In this section I look for the biaxial strain in the (001) plane that brings the volume per atom of GeO2 (C2/c) to 15.969 Å³, within 0.020 Å³, with calculations done in UPET at the PET-OMAD-S level. Only the settings -0.5, 0, +0.5 and +1 % were available for the runs.

The first run, at 0 %, gives 15.851 Å³.

It is known that stretching a crystal usually gives it more volume. As the current value was too low, this pointed towards +1 %, and that run returned 16.127 Å³.

A straight line through the last two runs reaches the target at about +0.43 %, so the next run was made at the nearest available setting, +0.5 %, which gives 15.976 Å³.

As this falls within the allowed deviation from 15.969 Å³, the search stopped here, having taken three runs in total.

For reference, every run from this search is collected in the following table, in the order they were made.

\begin{tabular}{lr}
\hline
strain (\%) & volume per atom (Å³) \\
\hline
0 & 15.851 \\
1 & 16.127 \\
0.5 & 15.976 \\
\hline
\end{tabular}